Identifying a crystal with the target minimum optical phonon frequency among crystals of space group R3m

Among 13 crystals of space group R3m, we look for one with a minimum optical phonon frequency of 138 cm⁻¹ within 4 cm⁻¹, calculating candidates one at a time with PET-OMat-S in UPET 0.3.1.

The table lists the mean nearest-neighbour distance of each candidate from previous calculations.

```
candidate   mean nearest-neighbour distance (Å)
Fe2CoNi                                  2.5029
TiCrCN                                   2.0646
AlIn3SbAs3                               2.6580
TiNbWC2                                  2.1459
YAlN2                                    2.0048
Zn3HgTe3Se                               2.6608
Co3Ni3Ru                                 2.4821
Ga7Sb3P4                                 2.4565
Mn2NiAuSb2                               2.5915
Al3In2P5                                 2.4128
AlIn4Sb2P3                               2.6112
ScTaPd2Si2                               2.5629
TiTa2Nb2N5                               2.1797
```

Since earlier results for crystals of space group R3m show that a larger mean nearest-neighbour distance mostly goes with a lower minimum optical phonon frequency, the choice follows this trend.

Al3In2P5 comes first and gives 43 cm⁻¹. Being too low, the result calls for a smaller mean nearest-neighbour distance. YAlN2, with 2.0048 Å, gives 149 cm⁻¹. Linearly, the last two results point to a mean nearest-neighbour distance of about 2.0471 Å. Among the remaining candidates, TiCrCN (2.0646 Å) is closest. It gives 137 cm⁻¹. It is thus the crystal sought, identified after three runs.